Target: a formation energy of −0.86 eV/atom for RbBSe3 (P2_1/c), tolerance 0.01 eV/atom. Variable: share of Se replaced by S. Calculations: r2SCAN in VASP. Runs are available only at the following settings: 0, 25, 58.3, 83.3 and 100 %.

Starting at 58.3 %, the calculation gives −0.79 eV/atom. The result is above the target. A second run at 83.3 % is needed to see which way to go, and it gives −0.84 eV/atom. By a linear estimate, the target lies at about 93 %. Running at the nearest available setting, 100 %, gives −0.86 eV/atom. This is within tolerance of the target, and the search ends.